Using UPET 0.3.1 with PET-MAD-S 1.6, we searched for the pressure that brought the change in volume per atom of Mo5SiB2 (I4/mcm) to -3.05 %, within a tolerance of 0.10 %. Only the settings 2.5, 5, 7.5 and 10 GPa were available for the calculations.

The first run, at 2.5 GPa, gave -1.08 %.

With the first result too high at an end of the available range, all remaining candidates lay on a single side. 5 GPa was tried next and gave -2.12 %.

A straight line through the last two runs reached the target at about 7.2 GPa. The nearest available setting, 7.5 GPa, gave -3.11 %.

With this value within the tolerance, the search ended.